Finding the share of Co replaced by Rh that sets the volume per atom of AlCo (CsCl type)

Here the share of Co replaced by Rh is varied until the volume per atom of AlCo (CsCl type) lies within 0.10 Å³ of 12.96 Å³. Every run uses PBE and the program VASP. Only the settings 0, 33.3, 66.7 and 100 % can be computed. Intermediate values are not available.

We begin at 100 % and obtain 13.51 Å³. The opening run, at an extreme setting, gave too high a value. That leaves settings on a single side. Next is 66.7 %, with a result of 12.94 Å³. This lies within the tolerance, so we are finished after two runs.